**Pressure and the density of NaZnSb (P4/nmm)**

At which pressure does the density of NaZnSb (P4/nmm) equal 5.116 g/cm³, within 0.020 g/cm³? The question is answered by PET-MAD-S 1.6 calculations in UPET 0.3.1. Calculations can be carried out only at the following settings: 0, 1, 2 and 3 GPa.

Starting at 0 GPa, the calculation gives 4.828 g/cm³.

At this stage the result was too low. It is known that pressure raises the density. Accordingly, the search moved to 1 GPa, where the calculated value was 4.995 g/cm³.

A straight line through the last two runs reaches the target at about 1.7 GPa. The nearest available setting, 2 GPa, gives 5.128 g/cm³.

This result lies within the tolerance, and the search ended.